Among 11 crystals of space group P2/m that contain nitrogen, one is sought whose effective hole mass equals 0.418 mₑ, to within 0.004 mₑ. Candidates are calculated one after another with PBEsol, using Quantum ESPRESSO.

The table below lists the band gap of every candidate, taken from earlier calculations.

```
candidate,band gap (eV)
Sc5InN6,0.455
Li4LaNbN4,0.931
ScAlN2,0.606
Y6ScInN8,0.407
YScAl2N4,0.579
Li4ScNbN4,0.910
Li4YNbN4,1.012
YSc2GaN4,0.414
YAl2GaN4,0.748
Y5InN6,0.558
Sc3AlInN5,0.910
```

The choice of candidates rests on earlier findings for crystals of space group P2/m that contain nitrogen, according to which their band gaps and effective hole masses mostly increase together. Starting with Li4YNbN4, the calculated effective hole mass amounts to 0.488 mₑ. The value lies above the target. The next candidate is therefore YAl2GaN4, with a smaller band gap of 0.748 eV, and its calculation yields 0.515 mₑ. For YAl2GaN4, the result moved away from the target in spite of the rule of thumb. Evidently the band gap is not all that matters, and further candidates are considered. Since the value exceeds the target, the search turns to a crystal with a smaller band gap, namely Y6ScInN8 (0.407 eV). The result is 0.421 mₑ. This crystal thus satisfies the condition of the search, which ends here.